This search covers 11 crystals of space group C2/m. The target formation energy is −0.2613 eV/atom, within 0.0400 eV/atom. Candidates are calculated one after the other with LDA in VASP. Table: mean nearest-neighbour distance for each candidate, from earlier calculations.

<table>
<tr><th>candidate</th><th>mean nearest-neighbour distance (Å)</th></tr>
<tr><td>Sc2O3</td><td>2.0124</td></tr>
<tr><td>CaHfH6</td><td>1.9667</td></tr>
<tr><td>TaW5N6</td><td>2.1651</td></tr>
<tr><td>TaMo5N6</td><td>2.1505</td></tr>
<tr><td>Fe2Ni3</td><td>2.4222</td></tr>
<tr><td>Hf4ZnPt</td><td>2.8191</td></tr>
<tr><td>Be3Cu</td><td>2.1893</td></tr>
<tr><td>Nb4ZnPt</td><td>2.7730</td></tr>
<tr><td>TaCr5N6</td><td>1.9912</td></tr>
<tr><td>Ni3Sn2Sb2</td><td>2.5352</td></tr>
<tr><td>Mg2Al5</td><td>2.8208</td></tr>
</table>

The choice uses a trend seen before in crystals of space group C2/m. Crystals of this kind with a larger mean nearest-neighbour distance mostly have a higher formation energy. The first candidate, CaHfH6, gives −0.5655 eV/atom. Too low. So the next candidate has a larger mean nearest-neighbour distance. This is Sc2O3, at 2.0124 Å. Result: −3.8893 eV/atom. The result of Sc2O3 contradicts the rule of thumb. It lies further from the target. The mean nearest-neighbour distance is not the only factor. The search goes on. Since the result is below the target, I picked a crystal with a larger mean nearest-neighbour distance: Mg2Al5, at 2.8208 Å. It gives 0.0160 eV/atom. A straight line through the last two results puts the target at a mean nearest-neighbour distance of about 2.7634 Å. Of the candidates left, Nb4ZnPt comes nearest with 2.7730 Å, and it gives −0.1035 eV/atom. The result is too high. Next is a crystal with a smaller mean nearest-neighbour distance: Ni3Sn2Sb2, with 2.5352 Å. It gives −0.2543 eV/atom. It matches −0.2613 eV/atom within the tolerance. The search ends with this crystal.